## Effect of pressure on the density of Sc2GaPt8Sb (R3m)

Calculations with PET-OMAD-S, performed in UPET, are used to determine the pressure at which Sc2GaPt8Sb (R3m) attains a density of 15.66 g/cm³, within 0.05 g/cm³. No settings other than 0, 3, 6 and 12 GPa are accessible to calculation.

A first calculation at 0 GPa gives a value of 14.66 g/cm³. At this stage the result was too low. It is known that pressure raises the density. Accordingly, the search moved to 3 GPa, where the calculated value was 14.95 g/cm³. Drawing a straight line through the two latest results gives about 10.3 GPa for the target. The run is made at 12 GPa, the nearest available setting, and yields 15.66 g/cm³. This satisfies the tolerance. In total the search comprised three runs.

A complete list of the runs, in the order in which they were made, is given in the table below.

| pressure (GPa) | density (g/cm³) |
|---|---|
| 0 | 14.66 |
| 3 | 14.95 |
| 12 | 15.66 |